### Search for a target density of states near the Fermi level among films with (11-20) faces

Among 8 films with (11-20) faces, a crystal with a density of states near the Fermi level of 0.49 states/eV per atom, within 0.05 states/eV per atom, is sought. Candidates are calculated one after another with PBEsol, using GPAW.

Values of the mean nearest-neighbour distance from earlier calculations are available for all candidates and are collected below.

| candidate | crystal structure | film | mean nearest-neighbour distance (Å) |
|---|---|---|---|
| VAl(11-20) | WC type | 8.2 Å | 2.552 |
| Ti2CO(11-20) | R-3m | 6.0 Å | 2.029 |
| ScB2(11-20) | P6/mmm | 10.9 Å | 1.978 |
| TaMoC2(11-20) | P-6m2 | 7.4 Å | 2.100 |
| Ti(11-20) | P6/mmm | 9.0 Å | 2.636 |
| Y2In(11-20) | P6_3/mmc | 5.3 Å | 3.176 |
| YSc(11-20) | WC type | 6.9 Å | 3.219 |
| Ta2AlC(11-20) | R-3m | 4.6 Å | 2.264 |

For films with (11-20) faces, the density of states near the Fermi level is mostly higher where the mean nearest-neighbour distance is larger, according to earlier results. This relation informs the selection.

The first calculation concerns ScB2(11-20). Its density of states near the Fermi level comes out at 0.38 states/eV per atom. The result lies below the target. Moving to a larger mean nearest-neighbour distance, the next candidate is TaMoC2(11-20) (2.100 Å), which gives 0.61 states/eV per atom. The straight line defined by the two most recent results reaches the target at a mean nearest-neighbour distance near 2.036 Å. Accordingly, Ti2CO(11-20) is calculated next, its mean nearest-neighbour distance of 2.029 Å being the closest among those left. The result is 0.57 states/eV per atom. The search is concluded without a match. On the basis of the results so far and the rule guiding the search, the desired crystal should have a mean nearest-neighbour distance between 1.978 Å and 2.029 Å, yet none of the untried candidates falls within that interval. The closest result was that of Ti2CO(11-20), at 0.57 states/eV per atom.